The question is this. At which biaxial strain in the (010) plane does the density of SiGe (Pmma) reach 3.934 g/cm³, within 0.009 g/cm³? Calculations with LDA in CP2K will answer it. Runs are possible at 0, +1, +2 and +3 %, and at no other setting.

The first run, at +3 %, gives 3.871 g/cm³. So far the result is too low. It is known that stretching a crystal usually lowers its density. The search therefore moves to +1 %. The value there is 3.995 g/cm³. The last two runs define a straight line. It meets the target at roughly +2.0 %. The closest setting available is +2 %, with a result of 3.932 g/cm³. This is within the tolerance. No further run is needed.